Search for a given ionisation energy among films that contain bromine

The target is an ionisation energy of 7.40 eV, within 0.06 eV, among 10 films that contain bromine. Each candidate is calculated in turn with PBEsol, using Quantum ESPRESSO. Earlier calculations give the band gap of each candidate, as listed below.

```
candidate,crystal structure,film,band gap (eV)
Cs2TiBr2Cl4(110),Imm2,12.0 Å,1.785
Na5Br2Cl3(001),C2/m,12.8 Å,4.474
NaBr(001),rock salt,11.8 Å,4.202
YTlBr4(010),Cmmm,15.7 Å,2.794
CuAgBr2(11-20),R3m,6.1 Å,1.421
Cs2BrCl(11-20),R-3m,5.0 Å,4.278
Cu2BrCl(010),Pmc2_1,6.6 Å,1.330
Cd2AsBr(11-20),P3m1,4.2 Å,1.112
CaBr2(001),Pnnm,4.3 Å,4.824
Sr10Br2N5F3(001),–,"13 Å, Br at the surface",1.107
```

For films that contain bromine, earlier results show that the ionisation energy is mostly higher where the band gap is larger. This rule guides which candidate comes next. The search opens with Na5Br2Cl3(001), whose ionisation energy comes out as 6.58 eV. With the result too low, CaBr2(001) is chosen for its larger band gap of 4.824 eV. It returns 7.42 eV. This is the crystal the search was looking for, found after two runs.